Screening of crystals with the fluorite structure by Debye temperature

Among 12 crystals with the fluorite structure, the one with a Debye temperature of 363.89 K, within 20.00 K, is sought. The Debye temperature is calculated with r2SCAN in VASP 6.6.1 for one candidate at a time.

The candidates are listed below together with their mean atomic mass, which is known beforehand.

```
candidate  mean atomic mass (u)
CaCl2                     36.99
IrSi2                     82.80
YH2                       30.31
LaH2                      46.98
SrBr2                     82.48
SrI2                     113.81
CoGe2                     68.06
MnAl2                     36.30
HfO2                      70.16
CaF2                      26.02
SrCl2                     52.84
NiCu2                     61.93
```

Earlier results for crystals with the fluorite structure show that those with a higher mean atomic mass mostly have a lower Debye temperature. This is used to guide the choice of candidates. A first calculation is made for SrCl2, yielding 241.04 K. A lower mean atomic mass is sought in the next candidate because the last result lies below the target. This leads to MnAl2, with 36.30 u, which gives 357.85 K. With this result inside the tolerance, the crystal is identified as the one sought, after two runs.